We search 9 crystals that contain calcium for a mean nearest-neighbour distance of 3.2451 Å, with a tolerance of 0.0300 Å. Candidates are calculated one by one using PBE+D3 in CP2K. Each candidate's mean atomic mass is already available. The table lists it.

```
candidate            mean atomic mass (u)
Ca5Se4O (I4/mmm)                     53.2
Ca2P (R-3m)                          37.0
CaMgF4 (P4/mmm)                      23.4
CaBr2 (fluorite)                     66.6
CaMg2Sb2 (P-3m1)                     66.4
CaHg (CsCl type)                    120.3
Ca4BiAs (I4mm)                       74.0
CaSi6 (Cmcm)                         29.8
Ba3CaMg2B3O9F3 (R3)                  35.0
```

For crystals that contain calcium, earlier results link a higher mean atomic mass to a larger mean nearest-neighbour distance in most cases. The choice of candidates follows this rule.

For CaBr2, the first candidate, the calculation gives 3.0950 Å. The value is too low. Ca4BiAs, with a higher mean atomic mass of 74.0 u, comes next and gives 3.0904 Å. The result for Ca4BiAs moved away from the target, against the rule of thumb. The mean atomic mass is therefore not all that counts, and the search goes on. We need a higher value and therefore a higher mean atomic mass. The next candidate, CaHg (120.3 u), yields 3.2438 Å. This crystal meets the target of 3.2451 Å, and the search stops here.